Candidates from crystals of three elements for a required mean nearest-neighbour distance

Aim: among 12 crystals of three elements, find one with a mean nearest-neighbour distance of 2.930 Å (tolerance 0.040 Å). Each candidate is calculated in turn with rev-vdW-DF2, using VASP 6.6.1.

Candidates with their known mean atomic mass:

| candidate | structure | mean atomic mass (u) |
|---|---|---|
| Bi4IN | P3m1 | 162.8 |
| ZrSiC2 | R3m | 35.8 |
| Hg2TeSe | R3m | 151.9 |
| CrCu2Se4 | P-42m | 70.7 |
| Ge3I4Br2 | P-3m1 | 98.4 |
| HfTa3Si4 | Pm | 104.2 |
| Mg3Sn5O8 | P4mm | 49.7 |
| NbInF8 | Amm2 | 36.0 |
| ZnGeO2 | C2/m | 42.5 |
| AlPSe4 | I222 | 62.3 |
| W2Se3S | P3m1 | 106.1 |
| Ga2TeSe | R3m | 86.5 |

Earlier results for crystals of three elements show that those with a higher mean atomic mass mostly have a larger mean nearest-neighbour distance. Used this to choose the next candidate.

The first crystal calculated is NbInF8, giving 1.986 Å. Result below target. Next candidate Hg2TeSe, whose mean atomic mass of 151.9 u is higher. It gives 2.732 Å. Going to a higher mean atomic mass because the value is too low: Bi4IN, mean atomic mass 162.8 u, result 2.898 Å. This crystal meets the target of 2.930 Å. Search ended after three runs.